**Selecting from crystals of space group Cmm2 by formation energy**

Among 11 crystals of space group Cmm2, we look for a formation energy of -2.678 eV/atom, to within 0.090 eV/atom, running SevenNet-0 in SevenNet 0.13.0 for one candidate after another. For guidance, the known mean atomic mass of each candidate appears in the following table.

| candidate | mean atomic mass (u) |
|---|---|
| Si5Sn2C | 48.73 |
| TiSiSn2O8 | 36.78 |
| Be3CdTe2S2 | 57.35 |
| ZrGeSn2O8 | 44.11 |
| Co13Rh3 | 67.18 |
| TiGeSn2O8 | 40.49 |
| Zn3CdTe2S2 | 78.48 |
| ZrTi2GeO8 | 32.30 |
| Zr3NbGe2C2 | 66.98 |
| Ti2IrRuO8 | 43.08 |
| HfGeSn2O8 | 51.38 |

The choice is guided by earlier results for crystals of space group Cmm2: where the mean atomic mass is higher, the formation energy is mostly higher too.

With Zr3NbGe2C2 as the starting point, the result is -0.185 eV/atom.

That is too high, so a crystal with a lower mean atomic mass is next: ZrTi2GeO8, whose mean atomic mass is 32.30 u. It gives -2.734 eV/atom.

With a result matching -2.678 eV/atom, this crystal is the one looked for. It took two runs.